Find the shear strain ε_xy for which the energy above the undeformed crystal of BaZrO3 (cubic perovskite) equals 2.9 meV/atom, within 0.2 meV/atom. The calculations use PBE and run in the unnamed plane-wave code. Calculations are available only at +0.33, +0.67, +1, +1.33 and +1.67 %.

The first run is at +1.67 %. It gives 4.4 meV/atom. The value so far is too high. We know that the energy rises as the crystal is deformed further. So the next setting is +1.33 %, on the side this points to. It gives 2.8 meV/atom. This value is close enough to the target of 2.9 meV/atom. The search stops here.